Task: find the biaxial strain in the (0001) plane at which the band gap of GaIn2P3 (P3m1) reaches 0.38 eV, within 0.01 eV. Each trial is a PBE calculation in VASP. Keep in mind that calculations are possible at -1, 0, +1 and +2 % only.

At 0 %, the first run gives 0.42 eV.
The value is too high. One run alone does not tell the direction, so we try +1 % next and get 0.38 eV.
The target of 0.38 eV is now met within the tolerance, and the search is complete.